**Share of As replaced by Sb as a control on the formation energy of Ga4As3P (P-43m)**

We ask at which share of As replaced by Sb the formation energy of Ga4As3P (P-43m) reaches -0.37 eV/atom, within 0.01 eV/atom, and answer this with PBE calculations in VASP 6.6.1. Calculations are available only at the following settings: 0, 33.3, 66.7 and 100 %.

The first run, at 66.7 %, gives -0.22 eV/atom.

This is too high, and a single run does not show which way to go, so a second run is made at 33.3 %. It gives -0.28 eV/atom.

The direction was correct, though the step was not large enough. At 0 %, further on, the value is -0.36 eV/atom.

With the result now inside the tolerance, the search ends. It required three runs in all.

The table below lists every run described above, in the order in which it was carried out.

```
share replaced (%)  formation energy (eV/atom)
66.7                                     -0.22
33.3                                     -0.28
0                                        -0.36
```